Setting the mean nearest-neighbour distance of Ti4AlSiC2 (Pm) by pressure

For Ti4AlSiC2 (Pm), we look for the pressure that brings the mean nearest-neighbour distance to 2.1295 Å, to within 0.0030 Å, using PBEsol calculations in Quantum ESPRESSO. Runs can be done only at 0, 5, 10, 15 and 20 GPa, and at no other settings.

We start at 0 GPa, which gives 2.1616 Å.

10 GPa comes next, because the value is too high and pressure usually brings the atoms closer together. This run gives 2.1304 Å. This result is within tolerance, and the search is done.